### Screening films that contain arsenic by electron affinity

The task is to find, among 9 films that contain arsenic, one with an electron affinity of 3.47 eV ± 0.04 eV. Candidates are calculated one by one with PBEsol in GPAW 26.7.0.

Earlier calculations provide the mean nearest-neighbour distance of every candidate. The table shows them.

```
candidate        crystal structure                   film  mean nearest-neighbour distance (Å)
Al5As3P2(010)                   Cm                  7.9 Å                               2.3741
Ga2BiAs(11-20)                 R3m                  8.5 Å                               2.5318
Ga3AlAs4(11-20)               P3m1                  6.0 Å                               2.4441
Ga4As3P(010)                    Cm                  6.0 Å                               2.4127
Ga3SbAs2(010)                   Cc                 10.7 Å                               2.4693
K2Sn2AsP(10-10)                  –  7 Å, P at the surface                               2.8014
AlGa2Sb2As(010)               Imm2                  8.5 Å                               2.5503
CdSnAs2(110)                 I-42d                  8.7 Å                               2.5941
InAs(10-10)               wurtzite                 14.9 Å                               2.6088
```

For films that contain arsenic, earlier results link mean nearest-neighbour distance and electron affinity. A larger mean nearest-neighbour distance usually comes with a smaller electron affinity. The next candidate is chosen on this basis.

The first calculation, for Ga3AlAs4(11-20), gives 4.55 eV. The result is above the target, so a crystal with a larger mean nearest-neighbour distance comes next. This is K2Sn2AsP(10-10), with 2.8014 Å. Its result is 2.69 eV. A straight line through the last two results reaches the target at a mean nearest-neighbour distance near 2.6516 Å. The closest candidate still left is InAs(10-10) (2.6088 Å), which gives 4.44 eV. The search ends without a match. The results so far and the rule behind the search put the wanted mean nearest-neighbour distance between 2.6088 Å and 2.8014 Å. No untried candidate falls in that range. The closest result was for K2Sn2AsP(10-10), at 2.69 eV.